This search looks for the thickness of a film with (10-10) faces that brings the electron affinity of MgTe (wurtzite) to 3.135 eV. A deviation of up to 0.010 eV is accepted. All runs use r2SCAN in VASP. The atomic positions and cell shapes were taken from a prior PBE relaxation. The set of possible settings was limited to 4, 8, 12 and 16 Å.

We begin at 4 Å. The result is 2.643 eV. Since the first setting lies at one end of the range, a result that is too low leaves only one side open. The search moves to 12 Å. This run gives 3.101 eV. The direction was right, but the step was too small. A run at 16 Å goes further and yields 3.129 eV. This is close enough to the target value of 3.135 eV. The search therefore ends.